## Identifying a crystal with a target maximum zone-centre phonon frequency without LO shift among crystals of space group P2_1/m

We sought, among 12 crystals of space group P2_1/m, a crystal with a maximum zone-centre phonon frequency without LO shift of 153.28 cm⁻¹ to within 30.00 cm⁻¹. Candidates were calculated one after another with PET-OMat-S using UPET 0.3.1. The candidates and their previously known mean atomic mass are as follows.

```
candidate,mean atomic mass (u)
Ti2CoNiSi2,44.9
Ge3P2N2,44.0
Ti2NiIrSi2,67.1
NaGeI3,95.3
Sn2PbTe2Se,129.8
ZrHfRuN3,68.8
Si3P2N2,24.9
ZrHfSiGe,92.6
Sn3P2N2,63.7
ZrHfNiP,89.8
TiVCo2Si2,45.5
Ni3Si2Ge,50.8
```

Among crystals of space group P2_1/m, a higher mean atomic mass has mostly been found together with a lower maximum zone-centre phonon frequency without LO shift in earlier results, and the selection of candidates was guided accordingly.

We began with Sn3P2N2, for which the maximum zone-centre phonon frequency without LO shift is 718.76 cm⁻¹. Since the result is too high, Sn2PbTe2Se, whose mean atomic mass is higher at 129.8 u, was calculated next, giving 136.56 cm⁻¹. With the tolerance met, this crystal is identified as the one sought.